**Biaxial strain in the (001) plane as a handle on the density of ZrHfO4 (P2_1)**

Which biaxial strain in the (001) plane gives ZrHfO4 (P2_1) a density of 8.07 g/cm³, within 0.02 g/cm³? Calculations with PBEsol in Quantum ESPRESSO will tell us. Our options for the calculation are -1.2, 0, +1.2 and +2.4 %. Any answer has to be one of these.

The first run, at 0 %, gives 8.31 g/cm³.

So far the result is too high. We know that stretching a crystal usually lowers its density. That points us to +2.4 %, which comes out at 8.06 g/cm³.

Here the result is inside the tolerance, and the search is done after two runs.